## Picking a crystal by maximum zone-centre phonon frequency without LO shift among crystals of space group P-4m2

Among 9 crystals of space group P-4m2, I looked for one with a maximum zone-centre phonon frequency without LO shift of 713.0 cm⁻¹, give or take 20.0 cm⁻¹. Each candidate was calculated separately with PBEsol in Quantum ESPRESSO 7.5. For each candidate, the bulk modulus is already available from earlier calculations:

```
candidate  bulk modulus (GPa)
Al4Bi3As                 48.2
Al2CS                   118.0
ZnBeS2                   88.2
ScAl5N6                 190.0
ScAlN2                  169.2
Zn2TeSe                  57.3
ScGa5N6                 179.6
Cd2TeS                   50.0
ScIn5N6                 137.9
```

For crystals of space group P-4m2, earlier results suggest that those with a higher bulk modulus mostly have a higher maximum zone-centre phonon frequency without LO shift too. That helps narrow down which candidate to try.

First up: ScIn5N6, with a maximum zone-centre phonon frequency without LO shift of 608.8 cm⁻¹.

That's below the target. Next is ScGa5N6, whose bulk modulus is higher at 179.6 GPa, and it gives 722.3 cm⁻¹.

This one meets the target of 713.0 cm⁻¹, so the search ends here after two runs.